**Hf5Ga3 (P6_3/mcm): adjusting the biaxial strain in the (0001) plane to obtain a set density**

The question was at which biaxial strain in the (0001) plane Hf5Ga3 (P6_3/mcm) would have a density of 11.73 g/cm³, to within 0.04 g/cm³. Calculations with PET-MAD-S 1.6 in UPET 0.3.1 were used to answer it. For this question, the available settings were -2.4, -1.2, 0, +1.2 and +2.4 %, and each run used one of these values.

At +2.4 %, the first calculation gave 11.35 g/cm³.
At this point the value was too low. From physics, stretching a crystal usually lowers its density. Following this, +1.2 % was run next and gave 11.52 g/cm³.
A linear estimate based on the last two runs gave about −0.3 %. The run at the nearest available setting, 0 %, gave 11.70 g/cm³.
This met the target of 11.73 g/cm³ within the tolerance, so the search was complete.